Calculations with PET-OMat-S, run in UPET 0.3.1, were used to find the pressure that brings the lattice parameter c of MnCoNi6 (R-3m) to 19.2946 Å, allowing a deviation of 0.0300 Å. For this question the available runs cover 0, 4, 8 and 16 GPa only.

At 0 GPa, the starting point, the calculation yields 19.5259 Å. The value so far is too high, and since pressure usually shortens the lattice parameters, the next setting to try is 8 GPa, which gives 19.2024 Å.

A linear estimate from the last two results puts the target near 5.7 GPa, so the next run is at 4 GPa, the closest setting available, and gives 19.3730 Å. Although 4 GPa and 8 GPa are adjacent settings whose results enclose the target of 19.2946 Å, neither falls within the tolerance, so the search finds no match. Of the two, 4 GPa comes closest at 19.3730 Å. A linear interpolation between them suggests the target would be reached near 5.8 GPa.

The runs described above are listed in the table below in the order in which they were made.

```
pressure (GPa)    c (Å)
0               19.5259
8               19.2024
4               19.3730
```